The target is a minimum direct gap of 3.570 eV, within 0.100 eV, among 12 crystals of space group P-3m1. Each candidate is calculated in turn with PBEsol, using CP2K. Relaxed structures served as input, obtained beforehand with r2SCAN.

Below, the candidates appear with their mean atomic mass, which is known in advance.

```
candidate,mean atomic mass (u)
LaLuAl2O6,46.38
AlInCu2O4,41.61
La2O3,65.16
Sc2O3,27.58
LaAl2BiO6,49.78
K2TiF6,26.67
Y2O3,45.16
LuYAl2O6,41.38
Ca2SF2,30.04
SiGe,50.36
Ce2HfO6,61.64
K2BaMgP2O8,30.70
```

In earlier results for crystals of space group P-3m1, crystals whose mean atomic mass is higher mostly had a smaller minimum direct gap. The search follows this rule within the family. Starting with K2TiF6 gives 4.979 eV. Too high a value calls for a higher mean atomic mass. The candidate LuYAl2O6, with 41.38 u, is calculated next and gives 3.844 eV. From a linear estimate the target lies near a mean atomic mass of 44.93 u. Among the candidates left, Y2O3 at 45.16 u is closest. It returns 4.382 eV. Contrary to the rule of thumb, Y2O3 lands further from the target. Other factors besides mean atomic mass play a part. With the result too high, SiGe is chosen for its higher mean atomic mass of 50.36 u. It returns 0.583 eV. On a straight line through the previous two results, the target falls at a mean atomic mass of about 46.27 u. Next is LaLuAl2O6 (46.38 u), giving 3.605 eV. Here the crystal that was looked for is found, and no further candidates are needed.